In this example we search 10 crystals with the zinc-blende structure that contain nitrogen for a maximum zone-centre phonon frequency without LO shift of 1006 cm⁻¹, allowing 8 cm⁻¹, and we calculate the maximum zone-centre phonon frequency without LO shift of one candidate at a time with PET-OMat-S in UPET 0.3.1.

From earlier calculations we already know the volume per atom of each candidate, as listed in the following table.

```
candidate  volume per atom (Å³)
AlN                      10.662
BN                        5.941
CoN                       9.590
FeN                       9.430
InN                      16.105
NiN                      10.054
GaN                      11.758
ZnN                      11.988
MnN                       9.964
GdN                      19.055
```

Within crystals with the zinc-blende structure that contain nitrogen, earlier results show that a lower maximum zone-centre phonon frequency without LO shift is mostly found together with a larger volume per atom, and we let this guide the choice.

Our first choice is AlN, for which we obtain 635 cm⁻¹.

As the last result is too low, we pick BN, whose volume per atom of 5.941 Å³ is smaller, and find 1009 cm⁻¹.

Since this is within the tolerance of the target, this crystal is the one we were looking for.